### Search over biaxial strain in the (0001) plane for a target birefringence in NaScO2 (R-3m)

At which biaxial strain in the (0001) plane does the birefringence of NaScO2 (R-3m) come to -0.2944, within 0.0010? Calculations with PBEsol in VASP 6.6.1 give the answer. Calculations are available only at the following settings: -1.5, 0, +1.5 and +3 %.

At +3 %, the first run gives -0.3045.

With the first run at the edge of the range and its value too low, there is just one direction left. We continue with +1.5 % and obtain -0.2948. Since this is within the tolerance, the search is complete.